We looked for the strain along [0001] under uniaxial stress that brings the density of NiSb (NiAs type) to 8.83 g/cm³ (tolerance 0.01 g/cm³), calculating with PBEsol in the unnamed code. The settings open to us are limited to -3, -1.5, 0, +1.5 and +3 %.

Starting at -3 %, we obtain 9.00 g/cm³. The current value is too high. As stretching a crystal usually lowers its density, 0 % is the sensible next step, and it gives 8.90 g/cm³. From the last two runs, a linear estimate gives roughly +2.1 %. The run at +1.5 %, the closest available, yields 8.85 g/cm³. The change was in the right direction but too small, so the next run is at +3 %, giving 8.79 g/cm³. The target of 8.83 g/cm³ is bracketed by +1.5 % and +3 %, which sit next to each other among the settings. Neither result is within the tolerance. +1.5 % is the nearer, at 8.85 g/cm³, and a straight line between the two reaches the target at about +2.0 %.